We want to find the strain along [001] under uniaxial stress at which TaWAs2 (Pmm2) has a density of 13.082 g/cm³, with a tolerance of 0.004 g/cm³. To do this, we run PET-OMAD-S calculations in UPET at several settings. Keep in mind that the search is limited to the settings -1.5, -1, -0.5 and 0 %, because runs can only be carried out at these.

The first run, at 0 %, gives 13.000 g/cm³.

The result so far is too low. Since stretching a crystal usually lowers its density, the next setting should lie on the side that corrects this, so we ran −0.5 %, which gave 13.027 g/cm³.

Drawing a straight line through the last two results, we expect the target near −1.52 %. We take the closest setting we can, −1.5 %, and get 13.084 g/cm³.

The value is within the tolerance, which completes the search after three runs.